Among 11 crystals of space group Ima2, I'm looking for one whose effective electron mass comes to 0.43 mₑ, within 0.03 mₑ. Method: PBEsol in VASP 6.6.1, one candidate per run. Here is the band gap for each candidate, taken from earlier calculations.

<table>
<tr><th>candidate</th><th>band gap (eV)</th></tr>
<tr><td>ZrSnN2</td><td>1.4</td></tr>
<tr><td>MgZn2CdO4</td><td>0.9</td></tr>
<tr><td>ZrZnN2</td><td>0.8</td></tr>
<tr><td>Al3InSbAs3</td><td>0.6</td></tr>
<tr><td>CO2</td><td>7.0</td></tr>
<tr><td>SnSiO4</td><td>2.5</td></tr>
<tr><td>GeO2</td><td>3.6</td></tr>
<tr><td>Cs2SiAsP</td><td>1.1</td></tr>
<tr><td>Sr2In2O5</td><td>1.0</td></tr>
<tr><td>In2Pb2O5</td><td>1.1</td></tr>
<tr><td>SiO2</td><td>5.7</td></tr>
</table>

Guide for the choice: in earlier results for crystals of space group Ima2, those with a larger band gap mostly also have a larger effective electron mass.

GeO2 goes first and comes out at 0.51 mₑ. That's too high, so next is a crystal with a smaller band gap: SnSiO4, at 2.5 eV. It gives 0.73 mₑ. With SnSiO4, the result moved off target despite its band gap. The search goes on. To bring the value down, I turned to a crystal with a smaller band gap. That was Al3InSbAs3, at 0.6 eV, which gave 0.08 mₑ. The last two results, joined by a straight line, point to a band gap of about 1.6 eV. Among the candidates left, ZrSnN2 is nearest, with 1.4 eV, and gives 0.43 mₑ. So this crystal is the one, and no further candidates need checking.